I want to find the strain along [1-100] under uniaxial stress at which Al2Ga2InN5 (R3m) has a mean nearest-neighbour distance of 1.932 Å, within 0.001 Å. For this I use MACE-MPA-0+D3(BJ) in MACE. For this question I work with the settings -1.5, 0, +1.5 and +3 % only, because those are the ones at which a run can be done.

To start, I take 0 % and get 1.927 Å. The value so far is too low. Since stretching a crystal usually moves its atoms apart, I move to +1.5 %, which gives 1.929 Å. From a straight line through the two latest points I estimate about +3.7 %. So I run at +3 %, the nearest setting available, and find 1.932 Å. This is close enough to the target of 1.932 Å, and the search ends after three runs.

All the runs I went through are set out below in the order in which they were done.

| strain (%) | mean nearest-neighbour distance (Å) |
|---|---|
| 0 | 1.927 |
| 1.5 | 1.929 |
| 3 | 1.932 |